**Finding the share of Hf replaced by Zr that gives HfO2 (P4_2/nmc) the wanted volume per atom**

At which share of Hf replaced by Zr does HfO2 (P4_2/nmc) have a volume per atom of 10.87 Å³? We accept a deviation of 0.02 Å³. The calculations use HSE06 in VASP 6.6.1. You can run the calculation at 0, 25, 50, 75 and 100 %, but at no other setting.

The search starts at 75 %, with a result of 11.09 Å³. The result is above the target. To find the direction, we run at 25 %. This gives 10.94 Å³. From the last two runs, a straight line points to about 2 %. We use 0 %, the nearest available setting. The result is 10.86 Å³. This lies within the tolerance. The search took three runs.